### Screening crystals of space group Pmmm that contain ruthenium by density of states near the Fermi level

The density of states near the Fermi level of 11 crystals of space group Pmmm that contain ruthenium is not yet known. One with 1.63 states/eV per atom, within 0.05 states/eV per atom, is wanted. They are calculated one at a time with PBE in SIESTA.

The table below gives the mean nearest-neighbour distance of each candidate, taken from earlier calculations.

| candidate | mean nearest-neighbour distance (Å) |
|---|---|
| NiPtRhRu | 2.67 |
| Hf2RuWN4 | 2.22 |
| Ti2TaRuSi4 | 2.54 |
| NiPtIrRu | 2.68 |
| NiCuRu2 | 2.57 |
| Hf2RuSiN4 | 2.09 |
| NiPdPtRu | 2.70 |
| TaCoRhRu | 2.69 |
| MnNiPtRu | 2.62 |
| Hf2TiRuN4 | 2.19 |
| ZrHf2RuN4 | 2.23 |

In crystals of space group Pmmm that contain ruthenium, mean nearest-neighbour distance and density of states near the Fermi level mostly rise together, according to earlier results. So a larger mean nearest-neighbour distance points to a higher density of states near the Fermi level. This guides the choice. The first calculation, for Hf2TiRuN4, gives 0.49 states/eV per atom. The result is below the target, so a crystal with a larger mean nearest-neighbour distance comes next. This is TaCoRhRu, with 2.69 Å. Its result is 0.97 states/eV per atom. Since this falls short of the target, the search moves to a larger mean nearest-neighbour distance. NiPdPtRu has 2.70 Å and gives 1.63 states/eV per atom. This crystal is the one sought. No further candidates need checking.